Searching among crystals of space group I4_1md that contain oxygen for a crystal with a prescribed transverse speed of sound

Which of 10 crystals of space group I4_1md that contain oxygen has a transverse speed of sound of 2.957 km/s, to within 0.100 km/s? To answer this, the transverse speed of sound is calculated candidate by candidate with MACE-MPA-0, using MACE 0.3.16. The table below gives, for each candidate, the mean nearest-neighbour distance obtained in earlier calculations.

```
candidate	mean nearest-neighbour distance (Å)
TiSiO4	1.8062
IrWO4	2.0063
HfVO4	1.9551
IrRuO4	1.9794
Ba2O3	2.2085
VSiO4	1.7989
ScTaO4	2.0027
IrSnO4	2.0263
TiRuO4	1.9474
HfGeO4	1.9297
```

For crystals of space group I4_1md that contain oxygen, earlier results indicate that a larger mean nearest-neighbour distance mostly comes with a lower transverse speed of sound, so the next candidate is picked accordingly.

1. We begin with HfVO4, and the calculation gives 3.558 km/s.
2. This is too high, so the next candidate should have a larger mean nearest-neighbour distance. We choose IrWO4, whose mean nearest-neighbour distance is 2.0063 Å, and obtain 2.661 km/s.
3. The straight line through the last two results hits the target near 1.9894 Å in mean nearest-neighbour distance. Of the crystals left, IrRuO4 is nearest, with 1.9794 Å. It comes out at 3.023 km/s.

The crystal therefore matches the target within the tolerance and is the one the search was looking for.